Target: a volume per atom of 21.6 Å³ within 0.5 Å³. Candidates: 12 crystals that contain scandium. Calculations: PET-OMat-S, UPET 0.3.1, one at a time.

Known in advance, the mean atomic mass of every candidate:

```
candidate,mean atomic mass (u)
BaSc2SnO6 (R32),44.19
Y2ScN3 (Immm),44.13
ScNbSi4 (I4/mmm),41.70
Sc4GaInN6 (Cm),37.37
Sc3Al2GaN6 (P3m1),28.55
ScTaPd2Si2 (R3m),82.49
Y2Sc2InN5 (C2/m),45.26
ScTaV4 (F-43m),71.61
Sc6NiTe2 (P-62m),64.85
Sc3PbC (Pm-3m),70.82
ScGeSbTe2Se2 (I-4m2),93.21
LiScTe2 (R-3m),76.77
```

Among crystals that contain scandium, a higher mean atomic mass has mostly gone with a larger volume per atom in earlier results. The choice of candidate follows this trend.

Run 1, Y2ScN3: 13.7 Å³.

Too low, so a crystal with a higher mean atomic mass is next: LiScTe2, with mean atomic mass 76.77 u. It gives 26.2 Å³.

A straight line through the last two results puts the target at a mean atomic mass of about 64.76 u. Nearest among those left: Sc6NiTe2 (64.85 u), which gives 21.8 Å³.

21.8 Å³ for Sc6NiTe2 is within the tolerance. Search finished after three runs.